# Matching a target isotopically pure lattice thermal conductivity at 300 K within crystals of space group P3m1 that contain sulfur

We ask which of 13 crystals of space group P3m1 that contain sulfur has an isotopically pure lattice thermal conductivity at 300 K of 34.50 W/(m K), within 0.60 W/(m K), and calculate the isotopically pure lattice thermal conductivity at 300 K one candidate at a time with PET-OMAD-S in UPET. Each candidate already has a calculated transverse speed of sound, shown in the table.

| candidate | transverse speed of sound (km/s) |
|---|---|
| Cd6Te3Se2S | 1.576 |
| MgBeCdS3 | 2.468 |
| Zn6Te3Se2S | 2.160 |
| ZnBeS2 | 3.643 |
| MgZn2S3 | 2.748 |
| Zn2Cd2TeS3 | 1.913 |
| MgZnCdS3 | 2.326 |
| Zn3CdSeS3 | 2.375 |
| Zn3HgSe2S2 | 2.064 |
| Zn3CdSe2S2 | 2.245 |
| Mg2Zn2TeS3 | 2.374 |
| MgCdSeS | 1.873 |
| CdHgS2 | 1.541 |

Earlier work on crystals of space group P3m1 that contain sulfur shows the isotopically pure lattice thermal conductivity at 300 K mostly rising together with the transverse speed of sound, so candidates with a higher transverse speed of sound are expected to have a higher isotopically pure lattice thermal conductivity at 300 K.

MgZn2S3 comes first and gives 17.55 W/(m K). Since the value lies below the target, we choose a higher transverse speed of sound and calculate ZnBeS2 (3.643 km/s), which gives 34.82 W/(m K). This crystal is the one the search looks for, so it ends here.